### Finding a crystal with a given formation energy among crystals of four elements

We look for a crystal with a formation energy of -2.44 eV/atom, allowing 0.08 eV/atom. There are 11 candidates, all crystals of four elements. The calculations use PBE in CP2K, one candidate at a time. Earlier calculations give the mean nearest-neighbour distance of each candidate. The table lists them.

```
candidate    structure  mean nearest-neighbour distance (Å)
YScGaN3           Imm2                                2.217
Al4Ga3As3P4        R3m                                2.412
HfNbWN3           Imm2                                2.169
ZrHfTi2N4        I-4m2                                2.188
LiZr2SbO6       P4/mmm                                2.226
ScGaIn2O6           R3                                2.075
Na2HfMoO6           R3                                2.047
Sr2TiRuO6       P4/mcc                                2.119
Ca2TiTaO6       P4/mmm                                2.109
HfTiV2Si4           Pm                                2.478
RbLaZr2S6       P4/mmm                                2.688
```

We choose by mean nearest-neighbour distance. For crystals of four elements, a larger mean nearest-neighbour distance has mostly gone with a higher formation energy.

LiZr2SbO6 is calculated first. Its formation energy is -2.32 eV/atom.

This is too high, so we need a smaller mean nearest-neighbour distance. ZrHfTi2N4 has 2.188 Å. Its result is -1.81 eV/atom.

The rule of thumb did not hold for ZrHfTi2N4. Its result moved away from the target. The mean nearest-neighbour distance is not all that counts. The search goes on. We need a lower value, so we move to a smaller mean nearest-neighbour distance. Na2HfMoO6 has 2.047 Å and gives -2.44 eV/atom.

The search ends with Na2HfMoO6. Its value of -2.44 eV/atom meets the target.